Among 11 crystals that contain boron, one is to be found whose band gap equals 6.50 eV within a tolerance of 0.20 eV. The candidates are calculated one after another, with r2SCAN0 in VASP. All structures used here had been relaxed beforehand, with PBEsol. Below, each candidate is listed together with its known mean atomic mass.

| candidate | structure | mean atomic mass (u) |
|---|---|---|
| AlBSb2 | P-4m2 | 70.33 |
| CsKB6H6 | F-43m | 17.35 |
| B4AsN3 | P-43m | 20.02 |
| AlIn4BAs6 | P3m1 | 78.88 |
| AlIn4BN6 | P3m1 | 48.43 |
| AlBP2 | P-4m2 | 24.93 |
| AlIn4BP6 | P3m1 | 56.91 |
| AlBAs2 | P-4m2 | 46.91 |
| ScAlB2N4 | Pm | 18.70 |
| BN | wurtzite | 12.41 |
| CsB3H3 | Fm-3m | 24.05 |

Among crystals that contain boron, a higher mean atomic mass has mostly been found to go with a smaller band gap. The choice of candidates is guided accordingly. A first calculation is made for ScAlB2N4, giving 4.39 eV. As the result is too low, BN is taken next, its mean atomic mass of 12.41 u being lower. The calculation gives 7.62 eV. Drawing a straight line through the two most recent results places the target near a mean atomic mass of 14.59 u. The candidate closest to this is CsKB6H6 (17.35 u), which yields 6.51 eV. This result is within the tolerance of the target, so the search among the crystals is complete.